Using LDA in SIESTA, I searched for the strain along [001] under uniaxial stress at which NbFePb2O6 (P4/mmm) has a maximum atomic spin moment of 2.70 μB, to within 0.02 μB. The crystal structures were relaxed beforehand with PBEsol, not with the method used here. The available runs cover -0.8, 0, +0.8 and +1.6 % and nothing in between.

At 0 % the result is 2.80 μB.

The value is too high. With a single run I cannot tell the direction, so I make a second run at -0.8 %, which gives 2.70 μB. That is within the tolerance, so I ended the search here after two runs.